# Effective electron mass of WMoO6 (Pmn2_1) as a function of biaxial strain in the (010) plane

At what biaxial strain in the (010) plane is the effective electron mass of WMoO6 (Pmn2_1) equal to 1.09 mₑ, within 0.02 mₑ? r2SCAN+rVV10 calculations in VASP 6.6.1 give the answer. The search is limited to -1, 0, +1 and +2 %, as runs at other settings are not possible.

The first run, at 0 %, gives 0.82 mₑ. The result is too low, and a single run cannot tell which way to move. At -1 % it is 0.72 mₑ. By a straight line through the last two points, the target lies at about +2.7 %. +2 % is the nearest setting and gives 1.09 mₑ. This is within the tolerance of the target, so the search ends.